# Locating a specified volume per atom among crystals with the zinc-blende structure

The search covers 11 crystals with the zinc-blende structure. Target: a volume per atom of 23.6 Å³, tolerance 0.6 Å³. Each candidate is calculated separately with RPBE+D3(BJ) in VASP. Known mean atomic mass for all candidates:

| candidate | mean atomic mass (u) |
|---|---|
| AuW | 190.41 |
| GaN | 41.87 |
| BN | 12.41 |
| SiC | 20.05 |
| MgS | 28.18 |
| CuI | 95.22 |
| InP | 72.90 |
| BAs | 42.87 |
| CdSe | 95.69 |
| ZnS | 48.72 |
| InAs | 94.87 |

For crystals with the zinc-blende structure, earlier results show that those with a higher mean atomic mass mostly have a larger volume per atom. The next candidate is chosen on this basis. Candidate 1: MgS. Result: 20.6 Å³. To raise the value, a crystal with a higher mean atomic mass is taken: BAs, at 42.87 u. Its result is 12.4 Å³. The result for BAs moved away from the target, contrary to the rule of thumb. The mean atomic mass is therefore not the only factor. The search continues. Since the value falls short of the target, CdSe is chosen next for its higher mean atomic mass of 95.69 u. Result: 26.4 Å³. A straight line through the last two results places the target at a mean atomic mass of about 85.13 u. Of the remaining candidates, InAs is nearest, at 94.87 u, and gives 25.8 Å³. To bring the value down, a crystal with a lower mean atomic mass is taken: InP, at 72.90 u. Its result is 23.3 Å³. This crystal satisfies the requirement, so no further candidates are checked. Total: five runs.